The task is to find the pressure at which LiBr (rock salt) has a minimum direct gap of 6.08 eV, within 0.10 eV, using LDA calculations in GPAW 26.7.0. The structures themselves come from an earlier relaxation with PBEsol. The search is confined to 0, 5, 10, 15 and 20 GPa, as these are the only settings at which runs can be made.

To begin with, a calculation at 5 GPa yields 5.53 eV. With the value too low and no direction yet known, the next calculation goes to 0 GPa. It returns 4.83 eV. A linear estimate puts the target at about 8.9 GPa. With 10 GPa as the closest available setting, the calculation returns 6.09 eV. This lands close enough to the target of 6.08 eV, and the search stops there.

Here are all of those runs side by side, in the order in which they were carried out.

| pressure (GPa) | minimum direct gap (eV) |
|---|---|
| 5 | 5.53 |
| 0 | 4.83 |
| 10 | 6.09 |